### Work function among films that contain niobium

Which of 13 films that contain niobium has a work function of 3.995 eV, within 0.060 eV? The work function is calculated with r2SCAN in VASP, one candidate at a time.

The mean nearest-neighbour distance of every candidate has been calculated before. These values appear in the table.

```
candidate       crystal structure    film  mean nearest-neighbour distance (Å)
HfTaNbC3(010)                Imm2   6.7 Å                                2.189
NbAl3(100)                 I4/mmm   7.6 Å                                2.686
TiNbGe4(110)                 F222   4.3 Å                                2.605
NbWSi2Ge2(100)               C2/m  12.2 Å                                2.601
NbN(11-20)                WC type  10.3 Å                                2.166
TiNbO4(100)                  Cmmm  13.2 Å                                1.913
Nb2MoSi6(001)                C222  19.6 Å                                2.550
NbW3(010)                    Cmmm   9.0 Å                                2.714
Ta2NbRu3(110)              P4/mmm   6.4 Å                                2.644
Nb2VCN2(110)               I4/mmm   8.6 Å                                2.089
NbW(010)                     Cmmm  11.3 Å                                2.751
Hf2NbC3(001)               I4/mmm  20.4 Å                                2.239
NbP(11-20)                WC type   8.2 Å                                2.487
```

The choice is guided by earlier results. For films that contain niobium, a larger mean nearest-neighbour distance mostly means a larger work function.

The first candidate is NbW(010). Its work function comes out at 4.668 eV. This is too high. The next candidate should have a smaller mean nearest-neighbour distance. NbP(11-20), at 2.487 Å, gives 3.999 eV. The result matches the target within the tolerance. The search ends with this crystal after two runs.